This experiment searches 11 crystals of space group Fm-3m that contain fluorine for a maximum zone-centre phonon frequency without LO shift of 643.1 cm⁻¹, with a tolerance of 9.0 cm⁻¹. The maximum zone-centre phonon frequency without LO shift of each candidate is obtained separately with PET-OMAD-S in UPET 0.3.1. The table below lists the mean nearest-neighbour distance of each candidate, taken from earlier calculations.

\begin{tabular}{lr}
\hline
candidate & mean nearest-neighbour distance (Å) \\
\hline
Rb2NaRhF6 & 2.21 \\
ScF3 & 2.28 \\
Zr3PbO4F6 & 2.18 \\
Cs2NaScF6 & 2.28 \\
Cs2NaYF6 & 2.39 \\
SbF3 & 2.43 \\
NaTl2RhF6 & 2.21 \\
BiF3 & 2.47 \\
Cs2PdF6 & 2.20 \\
KNaZn2F6 & 2.18 \\
Cs2NaInF6 & 2.33 \\
\hline
\end{tabular}

Within crystals of space group Fm-3m that contain fluorine, the mean nearest-neighbour distance and the maximum zone-centre phonon frequency without LO shift have so far tended to move in opposite directions, those with a larger mean nearest-neighbour distance mostly having a lower maximum zone-centre phonon frequency without LO shift. This informs the selection. The search starts with Rb2NaRhF6, which gives 536.8 cm⁻¹. Since the value lies below the target, Zr3PbO4F6 is chosen for its smaller mean nearest-neighbour distance of 2.18 Å. Its result is 642.0 cm⁻¹. This crystal is therefore the one sought, and no further candidates are examined.